At what pressure does SiGe2SnO8 (Imm2) attain an effective hole mass of 1.55 mₑ, to within 0.01 mₑ? Calculations with mBJ in VASP 6.6.1 are used to answer this. The geometries were taken from an earlier relaxation with r2SCAN. Calculations are available only at the following settings: 0, 4, 8 and 12 GPa.

At 4 GPa, the initial calculation yields 1.63 mₑ. As the result exceeds the target and its dependence on the setting is not yet known, a second point is taken at 0 GPa, which gives 1.65 mₑ. The previous step proved to be in the wrong direction, and a run at 8 GPa, on the opposite side, returns 1.58 mₑ. According to a linear estimate based on the last two runs, the target should be met at about 11.4 GPa. At 12 GPa, the nearest setting that can be used, the result is 1.54 mₑ. The result lies within the tolerance, so the search is concluded.